The question here is at which share of Zr replaced by Nb the lattice parameter a of ZrN (rock salt) reaches 4.581 Å, within 0.009 Å. Calculations with r2SCAN in the unnamed plane-wave code answer it. One thing to be aware of is that the setting cannot be varied freely. Runs are possible at 0, 25, 50, 75 and 100 % and at no other values.

The first run, at 50 %, gives 4.499 Å.

The value is too low, but a single run cannot show which way the setting should change. A second run at 0 % gives 4.586 Å. Since this is within the tolerance, the search is finished, with two runs in total.